Which of 10 crystals that contain aluminium has a volume per atom within 0.7 Å³ of 8.8 Å³? Candidates are calculated one by one with revTPSS in VASP. Known values of mean atomic mass for all candidates are listed here.

```
candidate,mean atomic mass (u)
ScAlN2 (P-4m2),24.99
InAlSb2 (P-4m2),96.33
LaScAl2O6 (P-3m1),33.38
AlIn2N3 (I-4m2),49.77
TiAl12 (Im-3),28.59
AlGaInAs3 (P3m1),72.72
Al3B2As3P2 (Imm2),38.93
Al2GaN3 (I4/mmm),27.62
AlGa2Sb2As (P3m1),80.81
AlB2PN2 (I-4m2),17.93
```

To steer the search, the trend from earlier results for crystals that contain aluminium is used. Where the mean atomic mass is higher, the volume per atom is mostly larger as well. Starting with TiAl12, the result is 16.8 Å³. To bring the value down, AlB2PN2 is calculated next, with a lower mean atomic mass of 17.93 u. It yields 9.4 Å³. This is within the tolerance. The search ends after two runs with this crystal.